Let's find which of 11 films that contain arsenic reaches an ionisation energy of 5.7 eV, within 0.1 eV. The ionisation energy of each candidate comes from PBE0@PBE in GPAW 26.7.0, one at a time. One thing to keep in mind: the structures were relaxed beforehand with a different method, r2SCAN. So before starting, here is the band gap of each candidate, as found in earlier calculations.

```
candidate          crystal structure    film  band gap (eV)
GaB2As3(100)                    Imm2   7.2 Å          1.877
Al4SbAs2P(11-20)                P3m1   6.1 Å          2.022
GaAs(11-20)                 wurtzite   4.1 Å          3.209
AlIn2AsP2(010)                    Cm   8.2 Å          2.704
Al2GaSb2As(010)                 Imm2  19.1 Å          1.765
Al3As2P(010)                    Imm2  11.9 Å          2.424
In2AsP(11-20)                   P3m1   6.3 Å          2.412
Ga3AlAs4(11-20)                 P3m1   4.0 Å          3.273
AlAs(110)                zinc blende  10.0 Å          2.092
Ga3As2P(100)                   I-4m2   4.0 Å          3.077
Al2GaInSbAs3(010)                 Cm   6.2 Å          1.562
```

The choice is guided by earlier results for films that contain arsenic, in which a larger band gap mostly came with a higher ionisation energy.

We start with Ga3As2P(100), and its ionisation energy comes out at 6.0 eV.

We're over the target, so the next candidate should have a smaller band gap. In2AsP(11-20) has 2.412 eV, and it comes out at 6.1 eV.

Against what the rule of thumb suggests, In2AsP(11-20) takes us further from the target, which shows the band gap isn't the whole story. We're over the target, so the next candidate should have a smaller band gap. Al2GaInSbAs3(010) has 1.562 eV, and it comes out at 5.8 eV.

That is within the tolerance, so this crystal is the one we were looking for, found after three runs.